**A wanted band gap among crystals of space group Cc: search notes**

Question: which of the 12 crystals of space group Cc has a band gap of 4.279 eV, within 0.100 eV? I calculate the band gap with PBE0@PBE in GPAW, one candidate at a time. I did not relax the structures with the method used for these numbers. They were relaxed with PBE first.

The mean atomic mass is already known for every candidate:

| candidate | mean atomic mass (u) |
|---|---|
| InAgTeS | 95.6 |
| AgHgAsS3 | 79.9 |
| AlGa2N3 | 34.7 |
| Na3WN3 | 42.1 |
| SiCO4 | 17.3 |
| Ge2CSO | 41.1 |
| SnO2 | 50.2 |
| HfSi2N4 | 41.5 |
| Al3SbP2 | 44.1 |
| InHgAsS3 | 81.1 |
| Ga3As2P | 65.0 |
| B3SbAs2 | 50.7 |

I go by a trend from earlier results for crystals of space group Cc: the ones with a higher mean atomic mass mostly have a smaller band gap.

I begin with Ge2CSO and get 3.210 eV.

Below target, so I go to AlGa2N3, with a lower mean atomic mass of 34.7 u, and get 4.242 eV.

This is the crystal sought. Search finished after two runs.